Runs with rev-vdW-DF2 in CP2K are used to find the share of Nb replaced by V at which TaNbN (Cm) has a volume per atom of 13.26 Å³, to within 0.10 Å³. Calculations are available only at the following settings: 0, 33.3, 66.7 and 100 %.

The first run, at 66.7 %, gives 12.46 Å³. This is too low, and one run does not show which way to move, so a second run is made at 33.3 %. It gives 12.95 Å³. On a straight line through the two latest runs, the target falls at about 12 %. At 0 %, the nearest setting, the value is 13.44 Å³. The target of 13.26 Å³ is bracketed by the neighbouring settings 0 % and 33.3 %, but neither result lies within the tolerance. The closest is 0 %, which gives 13.44 Å³. A linear interpolation between the two results suggests that the target would be reached at around 12 %. No setting is therefore selected.